Biaxial strain in the (001) plane as a means of adjusting the volume per atom of Fe3CoTe4 (P-4m2)

We sought the biaxial strain in the (001) plane at which the volume per atom of Fe3CoTe4 (P-4m2) reaches 20.617 Å³, within 0.070 Å³, using rev-vdW-DF2 calculations in VASP 6.6.1. The accessible settings are restricted to -3, -1.5, 0, +1.5 and +3 %.

We started at 0 % and obtained 21.270 Å³. So far the result is too high. It is known that stretching a crystal usually gives it more volume. The search therefore moves to -3 %. There the value is 20.663 Å³. This meets the tolerance. In total, the search required two runs.